The search covers 10 crystals of space group Pm-3m, with the aim of finding a density of 2.2 g/cm³ (tolerance 0.5 g/cm³). Candidates were calculated one after another with PBEsol in the unnamed plane-wave code.

Each candidate is listed below with its mean atomic mass, which was available before the search.

\begin{tabular}{lr}
\hline
candidate & mean atomic mass (u) \\
\hline
SnPb3Se4 & 132 \\
Ca3P2 & 36 \\
Ca3PbO & 69 \\
Mg & 24 \\
Ni & 59 \\
Ca3GeO & 42 \\
Ca3SnO & 51 \\
CaB6 & 15 \\
W3N4 & 87 \\
Ta & 181 \\
\hline
\end{tabular}

The choice of candidates relied on earlier results for crystals of space group Pm-3m, in which the density is mostly higher where the mean atomic mass is higher.

1. For Ca3GeO, the first candidate, the calculated density is 3.4 g/cm³.
2. The value lies above the target. Mg, whose mean atomic mass is lower at 24 u, was calculated next and gives 1.5 g/cm³.
3. A straight line through the last two results puts the target at a mean atomic mass of about 31 u. Of the remaining candidates, Ca3P2 (36 u) comes nearest and gives 2.1 g/cm³.

With this result within the tolerance, the search is complete. It required three runs.